The target is a band gap of 2.055 eV for ScPb2SbO6 (Fm-3m), with a tolerance of 0.030 eV. The biaxial strain in the (001) plane is varied, and each setting is calculated with PBEsol in VASP 6.6.1. Only the values 0, +1.5, +3 and +4.5 % can be sampled in the calculations.

A first run at +3 % yields 2.258 eV. The result is above the target. A single run cannot show the direction, so the next run is at 0 %. It gives 2.669 eV. The last two runs, joined by a straight line, point to about +4.5 %. At +4.5 %, the nearest available setting, the result is 2.073 eV. The value is within the tolerance. No further runs are needed. The search took three runs.